# Finding the share of C replaced by B that gives HgRu3C (Pm-3m) a chosen net spin moment per atom

The question is which share of C replaced by B brings the net spin moment per atom of HgRu3C (Pm-3m) to 0.02 μB, within 0.02 μB. Calculations with PBE in Quantum ESPRESSO 7.5 answer it. The set of possible settings is limited to 0, 33.3, 66.7 and 100 %.

The first run, at 66.7 %, gives 0.32 μB. Too high. A probe at 100 % is needed to find the direction. It yields 0.34 μB. Wrong direction. The next setting, 33.3 %, lies on the other side. It yields 0.27 μB. Right direction, too small a step. The next setting is 0 %. It yields 0.01 μB. The value falls inside the tolerance. The search took four runs in all. By interpolation, the setting for exactly 0.02 μB is about 1.3 %.